Calculations with rigid-ion Morse in LAMMPS serve to locate the biaxial strain in the (001) plane at which SiGe2SnO8 (Pmmm) reaches a mean nearest-neighbour distance of 1.8810 Å, within 0.0020 Å. The available settings were limited to -1.5, -0.75, 0, +0.75 and +1.5 %.

With the setting at 0 %, the first result is 1.8743 Å.

The value so far is too low. Since stretching a crystal usually moves its atoms apart, the next setting is +0.75 %, which gives 1.8819 Å.

That result lies close enough to 1.8810 Å, so no further run is needed.

Exactly 1.8810 Å would, by interpolation between the runs, correspond to about +0.661 %.